We have 10 crystals that contain oxygen. We want one with a minimum direct gap of 0.365 eV, give or take 0.080 eV. Each candidate is calculated in turn, using PBEsol+D3(BJ) in GPAW 26.7.0. A note on structures. These were relaxed with r2SCAN before the calculations here.

Below is the known mean atomic mass of each candidate.

```
candidate  structure  mean atomic mass (u)
ZnIn2SnO6         R3                 50.97
Cu5Au3O4          C2                 81.05
Na2Zn2O3      P2_1/c                 32.11
LiO         P6_3/mmc                 11.47
AgGeBO4          I-4                 36.47
In2O3         P3_121                 55.53
ZnCdSn2O6         R3                 51.12
SnSiO4       P-42_1m                 35.13
Ga2O3           R-3c                 37.49
ZnO2            Pa-3                 32.46
```

We can use a trend seen in crystals that contain oxygen. Those with a higher mean atomic mass mostly have a smaller minimum direct gap.

We start with Cu5Au3O4. The result is 0.257 eV. Since the value is too low, a crystal with a lower mean atomic mass is chosen next. This is In2O3, with 55.53 u, and it gives 0.417 eV. This crystal meets the target, 0.365 eV, and we stop after two runs.